We now use VASP and PBE+D3(BJ) to find out at what biaxial strain in the (0001) plane the effective hole mass of W4Se5S3 (P3m1) comes to 1.18 mₑ, allowing a tolerance of 0.02 mₑ. You cannot pick any setting you like, though. A run can be carried out at -2, -1, 0, +1 and +2 % only.

We begin at 0 %, which gives 0.94 mₑ.

We are below the target, and we cannot tell from one result which way to go. A run at +1 % gives 0.86 mₑ.

Using a linear estimate based on the last two runs, the target should lie at about −3.0 %. We try −2 %, the nearest available setting, which gives 1.17 mₑ.

That is close enough to the target of 1.18 mₑ, and we can stop.